An effective electron mass of 1.5 mₑ, within 0.1 mₑ, is the target for a search among 8 crystals of space group I-4. Each candidate is calculated in turn with LDA in SIESTA 5.4.2. The calculations were performed on structures relaxed in advance with PBE.

Listed below is the band gap of every candidate, as known from earlier calculations.

```
candidate   band gap (eV)
HfSi5N8               3.2
ZrHfGe2O8             3.7
SrCaTiSnO6            2.7
ZrSi5N8               3.1
ZrHfSiGeO8            3.9
Mg4ScNbO8             3.4
Mg4NbInO8             2.5
YMg4NbO8              3.0
```

Among crystals of space group I-4, a larger band gap has mostly gone with a larger effective electron mass in earlier results. The choice of candidate is guided by this.

Calculation of the first candidate, SrCaTiSnO6, yields 0.6 mₑ.

As the last value lies below the target, ZrHfSiGeO8, with a larger band gap of 3.9 eV, follows. It yields 1.5 mₑ.

The search is concluded after two runs. The candidate ZrHfSiGeO8 gives 1.5 mₑ, which meets the target of 1.5 mₑ.